Finding a crystal with a given elastic constant C11 among crystals of space group I4mm

The aim is to find a crystal among 11 crystals of space group I4mm whose elastic constant C11 is 474 GPa, accurate to 10 GPa. Candidates are run one at a time with MACE-MPA-0 in MACE.

The table below lists the mean nearest-neighbour distance for each candidate, taken from earlier calculations.

| candidate | mean nearest-neighbour distance (Å) |
|---|---|
| Zr2HfCN2 | 2.269 |
| HfTaNbC3 | 2.237 |
| SrPI | 2.727 |
| CoPdPt | 2.631 |
| Al2NiPtRu | 2.507 |
| EuGaRu2As | 2.610 |
| AlCoRu | 2.504 |
| ScBiTeO2 | 2.414 |
| YBiTeO2 | 2.520 |
| FeCoNi | 2.490 |
| LaBiTeO2 | 2.584 |

Previous results for crystals of space group I4mm point to a trend: a larger mean nearest-neighbour distance mostly comes with a lower elastic constant C11. The search follows this trend.

A first calculation, for EuGaRu2As, yields an elastic constant C11 of 149 GPa. The result is too low. Choosing a smaller mean nearest-neighbour distance, we take Zr2HfCN2, whose mean nearest-neighbour distance is 2.269 Å, and get 472 GPa. The result meets the target of 474 GPa, so this is the crystal we wanted.